For GeO2 (rutile), the question is which thickness of a film with (100) faces brings the electron affinity to 6.178 eV, within 0.020 eV. This is answered by calculations with PBEsol in the unnamed plane-wave code. Runs are limited to 4.4, 8.9, 13.3 and 17.7 Å, and no intermediate settings are available.

We begin at 13.3 Å, which gives 6.316 eV.

As the result is too high and the direction of change is not yet known, a second calculation follows at 8.9 Å. It yields 6.179 eV. This agrees with the target of 6.178 eV within the tolerance, and the search ends after two runs.